The pressure at which the volume per atom of GeO2 (rutile) reaches 9.08 Å³, within 0.02 Å³, is sought by calculations with PBEsol in VASP. Calculations are available for 0, 3, 6 and 9 GPa only.

At 0 GPa, the first run yields 9.43 Å³.

So far the value is too high. 3 GPa is tried next, since pressure lowers the volume per atom. It gives 9.30 Å³.

A linear estimate from the last two runs places the target at about 8.1 GPa, so the nearest available setting, 9 GPa, is used. It gives 9.09 Å³.

The target is thus met within the tolerance after three runs.